Target: a density of 5.266 g/cm³ for NaInSe2 (R-3m), give or take 0.010 g/cm³. The setting to find is the biaxial strain in the (0001) plane. Calculations are done with PBEsol in GPAW 26.7.0. The available settings are -3.6, -2.4, -1.2 and 0 %. There are no runs at any other setting.

The first calculation, at 0 %, yields 5.180 g/cm³.

The value so far is too low. Since stretching a crystal usually lowers its density, the next setting to try is -2.4 %, on the side that this points to. It gives 5.345 g/cm³.

Draw a straight line through the last two points: it hits the target near -1.3 %. We take -1.2 %, the closest setting, and get 5.260 g/cm³.

That meets the target of 5.266 g/cm³ within the tolerance, which ends the search.

Here are all the runs from above, in the order they were done.

```
strain (%)  density (g/cm³)
0                     5.180
-2.4                  5.345
-1.2                  5.260
```